**Crystals that contain zirconium: search by effective electron mass**

Which of the 13 crystals that contain zirconium has an effective electron mass of 0.22 mₑ, to within 0.03 mₑ? Calculations with vdW-DF-cx in SIESTA 5.4.2 answer this, taking one candidate at a time.

Values of band gap for the candidates, from earlier calculations:

```
candidate,structure,band gap (eV)
BaSrZr2O6,Imm2,3.41
ZrSiC2,P6_3mc,0.81
ZrSnPb2O6,I4mm,2.35
ZrNCl,R-3m,1.65
ZrO2,P4_2/nmc,3.92
LiZrAlPd,F-43m,0.79
ZrHfO4,Pc,3.76
Li4ZrTiO6,C2,2.93
ZrHfPb2O6,I4mm,2.25
ZrTi3N4Cl4,Cmm2,0.80
ZrGe2SnO8,P-1,2.08
Rb2Zr2Au2PN3,Fmm2,0.74
ZrPCl,P-4m2,0.47
```

Among crystals that contain zirconium, a larger band gap has in earlier results mostly gone with a larger effective electron mass. The choice of candidates follows this rule.

ZrSnPb2O6 is calculated first. Its effective electron mass is 0.32 mₑ.

The value is above the target, which calls for a smaller band gap. ZrGe2SnO8, at 2.08 eV, gives 0.29 mₑ.

A straight line through the last two results puts the target at a band gap of about 1.45 eV. Of the crystals left, ZrNCl comes nearest, with 1.65 eV, and gives 0.86 mₑ.

The result for ZrNCl moved away from the target, contrary to the rule of thumb, so the band gap does not determine the outcome alone. The search continues. Since the value lies above the target, ZrPCl is chosen for its smaller band gap of 0.47 eV. It yields 0.22 mₑ.

With this result the crystal matches the target of 0.22 mₑ within the tolerance, and the search stops.